# Screening crystals of space group Imm2 by Young's modulus

Which of 14 crystals of space group Imm2 had a Young's modulus of 113.38 GPa, within 10.00 GPa? We calculated one candidate after another with MACE-MPA-0 in MACE. The volume per atom of each candidate was known from earlier calculations:

| candidate | volume per atom (Å³) |
|---|---|
| Ge5Sn3C2 | 21.342 |
| MgZn3CoO5 | 10.094 |
| GeSn2Pb3 | 36.656 |
| MgCd4Te5 | 36.391 |
| Hf2Ti2NbC5 | 11.439 |
| SrGe6N8 | 14.126 |
| TaVN2 | 9.965 |
| Si2GeSnO8 | 9.594 |
| SiGe2SnO8 | 9.962 |
| HfTi3NbN5 | 10.338 |
| Zn2CdTe3 | 31.992 |
| ScTa2VO8 | 11.894 |
| VNiPt | 13.211 |
| Fe2CoNi2 | 11.349 |

In earlier results for crystals of space group Imm2, the Young's modulus was mostly lower when the volume per atom was larger. The candidates were chosen with this in mind.

1. For the first candidate, HfTi3NbN5, the Young's modulus came out as 328.40 GPa.
2. This was too high, so the next candidate had a larger volume per atom: Ge5Sn3C2, at 21.342 Å³. It gave 56.73 GPa.
3. The result was below the target, so SrGe6N8 came next, at a smaller volume per atom of 14.126 Å³. It gave 119.52 GPa.

This was the crystal the search had been looking for, found after three runs.